To find which of 11 crystals that contain hafnium has a product of resistivity and mean free path of 6.2 ×10⁻¹⁶ Ω m² within 0.2 ×10⁻¹⁶ Ω m², I calculated the product of resistivity and mean free path for one candidate at a time with PBEsol in the unnamed plane-wave code.

From earlier calculations we already know the Fermi velocity of each candidate:

```
candidate,structure,mean Fermi velocity (×10⁵ m/s)
ZrHfSiB,P4/mmm,6.765
HfTiN2,P-6m2,5.128
HfWSi,I4mm,4.239
HfNbGe2,P4/mmm,4.031
HfNbSi,P3m1,4.456
HfVGe2,P4/mmm,2.517
HfMoC,R3m,3.300
HfAl2,I4/mmm,5.695
HfTiN2,P4/mmm,7.622
HfWC,P3m1,2.261
HfAlCoRh,P4mm,3.616
```

Earlier results for crystals that contain hafnium show that those with a higher Fermi velocity mostly have a smaller product of resistivity and mean free path. That is a useful guide when choosing the next candidate.

1. First up is HfWC, with a product of resistivity and mean free path of 50.3 ×10⁻¹⁶ Ω m².
2. Too high. A higher Fermi velocity should help, so HfTiN2 (P4/mmm) is next, with a Fermi velocity of 7.622 ×10⁵ m/s, and it gives 6.3 ×10⁻¹⁶ Ω m².

So this crystal is the one, found after two runs.